Tuning the share of Ge replaced by C to reach a chosen longitudinal speed of sound for Ge (diamond)

The exercise asked at which share of Ge replaced by C the longitudinal speed of sound of Ge (diamond) reached 18.264 km/s, within 0.700 km/s. Calculations with GFN1-xTB in tblite were used to answer it. Calculations were limited to the settings 0, 12.5, 50, 75 and 100 %.

A first run was made at 50 %. It gave 7.323 km/s.

The value was too low. Since one run could not tell us the direction, we tried 100 % next and obtained 18.360 km/s.

The result was close enough to 18.264 km/s, within the tolerance, and the search stopped here.